We want to find the thickness of a film with (010) faces at which CuSbSe2 (Pnma) attains a mean nearest-neighbour distance of 2.4364 Å, to within 0.0005 Å. This is done with a series of calculations using PBE in GPAW 26.7.0. Runs can be made at 4, 6.1, 8.1 and 10.1 Å, but not at values in between or beyond these.

At 10.1 Å, the initial run gives a value of 2.4391 Å.
With the first setting at the end of the range giving a value that is too high, there is only one direction left in which to look. The search therefore continues with 6.1 Å, which yields 2.4354 Å.
With the target enclosed by the runs at 6.1 Å and 10.1 Å, the next choice is 8.1 Å, between these two settings. There the result is 2.4366 Å.
This meets the target of 2.4364 Å within the tolerance, and so the search is finished.